For TaNbVN3 (P3m1), the aim is a density of 10.13 g/cm³, within 0.01 g/cm³, by adjusting the strain along [1-100] under uniaxial stress. Each run is calculated with PET-OMAD-S in UPET 0.3.1. No settings other than -1, 0, +1 and +2 % were accessible to the calculations.

At 0 %, the first run yields 10.20 g/cm³. The value so far is too high. Since stretching a crystal usually lowers its density, the next setting is +1 %, which gives 10.14 g/cm³. The search thus ends after two runs, the target of 10.13 g/cm³ being met within the tolerance.